## Sr2HfSnO6 (C2/m): solving for the pressure that yields a given density

The question here is at which pressure the density of Sr2HfSnO6 (C2/m) reaches 6.966 g/cm³, within 0.010 g/cm³. We answer it with PBE calculations in VASP 6.6.1. The settings available for a run are 0, 1.5, 3 and 4.5 GPa, and nothing in between.

We start at 0 GPa and get 6.829 g/cm³.
So far the value is too low, and pressure raises the density. That points to 3 GPa as the next setting, and it gives 6.962 g/cm³.
This is within the tolerance of the target, so the search stops here.